This memo reports a search among 11 crystals that contain nickel for one with a mean nearest-neighbour distance of 2.6693 Å, to within 0.0100 Å. Candidates are calculated one after another with SevenNet-l3i5 using SevenNet.

Already available for all candidates is the mean atomic mass, shown below.

| candidate | structure | mean atomic mass (u) |
|---|---|---|
| FeNiSn2 | P6/mmm | 87.99 |
| MnFeNi3Pd3 | P-4m2 | 75.77 |
| CoNiRu2Si8 | R3m | 45.37 |
| YbNiSb | half-Heusler | 117.83 |
| Ni2Pd2Si3Ge | Pm | 60.89 |
| FeNiPt2 | P4/mmm | 126.17 |
| Ni3PdSi2Ge2 | Pm | 60.49 |
| HfTaNi2 | P4/mmm | 119.21 |
| Al4Ni2W3 | C222 | 86.31 |
| NiCu2Se3 | P-6m2 | 70.45 |
| HfNi2PdGe2 | P4mm | 91.26 |

As earlier results for crystals that contain nickel show, a higher mean atomic mass usually means a larger mean nearest-neighbour distance. Candidates are chosen with this in mind.

1. Starting with HfNi2PdGe2 gives a mean nearest-neighbour distance of 2.4667 Å.
2. That is too low, so a crystal with a higher mean atomic mass is next: FeNiPt2, with a mean atomic mass of 126.17 u. It gives 2.6714 Å.

The crystal meets the requirement, so no further candidates are checked. Total: two runs.